## Finding a target work function among films with (101) faces that contain cobalt

Which of 13 films with (101) faces that contain cobalt has a work function of 4.262 eV, within 0.040 eV? To find out, the work function is calculated with PBE in VASP for one candidate at a time.

The following table gives the mean nearest-neighbour distance for each candidate. All values come from earlier calculations.

| candidate | crystal structure | film | mean nearest-neighbour distance (Å) |
|---|---|---|---|
| BaCo2As2(101) | I4/mmm | 11.4 Å | 2.4760 |
| Sc2Co(101) | I4/mcm | 10.5 Å | 2.5711 |
| CoSn2(101) | I4/mcm | 4.2 Å | 2.6335 |
| Co2B(101) | I4/mcm | 8.1 Å | 2.0599 |
| CoPt(101) | P4/mmm | 8.7 Å | 2.5669 |
| SrCo2As2(101) | I4/mmm | 11.1 Å | 2.4572 |
| CoIrSi4(101) | P4/mmm | 6.4 Å | 2.3105 |
| CaCo2As2(101) | I4/mmm | 7.5 Å | 2.4039 |
| YCo2B2(101) | I4/mmm | 10.0 Å | 2.1349 |
| CoNiSi4(101) | P4/mmm | 6.2 Å | 2.2946 |
| EuCo2Si2(101) | I4/mmm | 10.9 Å | 2.3767 |
| LaCo2Ge2(101) | I4/mmm | 11.4 Å | 2.4378 |
| Ta2Co(101) | I4/mcm | 7.7 Å | 2.4897 |

Among films with (101) faces that contain cobalt, a larger mean nearest-neighbour distance mostly goes with a smaller work function, as earlier results show. This tells us which candidates to try first.

The search opens with CoIrSi4(101), which gives 5.011 eV.

Too high. Following the rule of thumb, we move to a larger mean nearest-neighbour distance and calculate Sc2Co(101) (2.5711 Å), which gives 3.421 eV.

Drawing a straight line through the last two results, we expect the target near a mean nearest-neighbour distance of 2.4333 Å. The closest remaining candidate is LaCo2Ge2(101) (2.4378 Å), which yields 4.387 eV.

From a straight line through the two latest results, the target should be near a mean nearest-neighbour distance of 2.4550 Å. The nearest candidate left is SrCo2As2(101), at 2.4572 Å, with a result of 4.226 eV.

This is close enough to the target of 4.262 eV, so this is the crystal we set out to find.